A search of crystals of space group P-6m2 that contain nickel for a given linear thermal expansion coefficient at 300 K

The target is a linear thermal expansion coefficient at 300 K of 16.4 ×10⁻⁶/K, within 0.3 ×10⁻⁶/K. The candidates are 8 crystals of space group P-6m2 that contain nickel. They are calculated one after the other with PBEsol in VASP 6.6.1. The formation energy of every candidate has been calculated before. These values appear in the table.

| candidate | formation energy (eV/atom) |
|---|---|
| NiRu2Mo | 0.1276 |
| NiIrRu2 | 0.0761 |
| Al3Ni | -0.2091 |
| NiRu3 | 0.0688 |
| Al2NiCu | -0.3144 |
| NiCu3 | 0.0125 |
| NiIr3 | 0.0764 |
| NiRh3 | 0.0745 |

The choice is guided by earlier results. For crystals of space group P-6m2 that contain nickel, a higher formation energy mostly means a smaller linear thermal expansion coefficient at 300 K.

First comes NiRu2Mo. The calculated linear thermal expansion coefficient at 300 K is 8.2 ×10⁻⁶/K. Too low. Next comes Al3Ni, whose formation energy is lower at -0.2091 eV/atom. Its result is 16.4 ×10⁻⁶/K. Its result lies within the tolerance of the target value, 16.4 ×10⁻⁶/K. This crystal is the one sought.